# Screening point defects in crystals that contain gallium for a target change in volume per atom

Among 12 point defects in crystals that contain gallium, the one with a change in volume per atom of 2.17 %, within 0.10 %, was sought by calculating one candidate after another with GFN1-xTB in tblite.

The table below lists the distance to the site's neighbours of each candidate, as known from earlier calculations.

```
candidate	crystal structure	defect	mean distance to neighbours (Å)
Al2Ga4As5N	Pm	Hg-doped, cell of 24 atoms	2.6109
GaAlAs2	Cm	Si-doped, cell of 32 atoms	2.3635
Al2Ga2SbAs3	Amm2	Zn-doped, cell of 48 atoms	2.5914
Al3Ga5As8	P3m1	Si-doped, cell of 48 atoms	2.3572
Al5GaAs6	Pmm2	C-doped, cell of 24 atoms	2.0674
AlGa3As2P2	Pmm2	16.7% Cd	2.6754
GaInP2	R3m	Pb-doped, −1% biaxial strain in the (0001) plane, cell of 32 atoms	2.6354
Al2Ga2As3P	P-4m2	Se-doped, cell of 32 atoms	2.4745
Al2Ga3As2P3	Cm	11.1% Hg	2.6607
Al2GaAs3	P3m1	25% Si	2.3665
Al4Ga3As7	R3m	Zn-doped, cell of 42 atoms	2.5326
GaAl3As4	Pm	16.7% Ge	2.6089
```

For point defects in crystals that contain gallium, previous results indicate that the change in volume per atom is mostly larger when the distance to the site's neighbours is larger, and the search made use of this. The first candidate is C-doped Al5GaAs6, whose change in volume per atom comes out as -4.46 %. The value is too low, which points to a crystal with a larger distance to the site's neighbours, and AlGa3As2P2 with 16.7% Cd, whose distance to the site's neighbours is 2.6754 Å, yields 2.78 %. Drawing a straight line through the last two points gives a distance to the site's neighbours of roughly 2.6242 Å for the target, and the nearest remaining candidate, Pb-doped GaInP2 (2.6354 Å), yields 1.06 %. A linear estimate based on the last two results suggests a distance to the site's neighbours of about 2.6612 Å. The nearest remaining candidate is Al2Ga3As2P3 with 11.1% Hg, at 2.6607 Å, with a result of 1.09 %. After four runs, the search closes without finding the crystal. The rule that guided it, applied to the values obtained, calls for a distance to the site's neighbours from 2.6607 Å to 2.6754 Å, but no remaining candidate has a distance to the site's neighbours in that range. The closest value came from AlGa3As2P2 with 16.7% Cd, which gave 2.78 %.